Here the question is at what pressure the basal-plane Drude plasma energy of CuSn (NiAs type) comes to 8.65 eV within 0.01 eV, and it is answered by PBEsol calculations run in VASP. At 0, 2, 4 and 6 GPa, and at no other setting, runs could be performed.

Starting at 0 GPa, the calculation yields 8.57 eV. At the outermost setting the value already fell short of the target, which leaves settings on one side only. Of these, 2 GPa is run next, with a result of 8.65 eV. The result meets the target of 8.65 eV within the tolerance, which ends the search.